At which strain along [001] under uniaxial stress does the mean nearest-neighbour distance of SiO2 (rutile) come to 1.7539 Å, within 0.0001 Å? This is answered with calculations in DFTB+, using non-SCC DFTB. The available settings are limited to 0, +1.5, +3 and +4.5 %.

The first run is at 0 %. It gives 1.7543 Å. With the starting setting at the edge of what is available and its result above the target, the search can only proceed in one direction. It moves to +1.5 %, where the calculation returns 1.7540 Å. The result lies within the tolerance. The search took two runs in total.